I look for the biaxial strain in the (001) plane at which the density of Hf3SnO8 (Amm2) comes to 9.56 g/cm³, within 0.03 g/cm³, using LDA in VASP 6.6.1. The available settings are 0, +1.2, +2.4 and +3.6 %, and I have no runs between them.

The first run, at +2.4 %, gives 9.74 g/cm³. The value so far is too high. Since stretching a crystal usually lowers its density, I moved to +3.6 %, which gave 9.55 g/cm³. With this, the search is done. The result is within the tolerance, and it took two runs.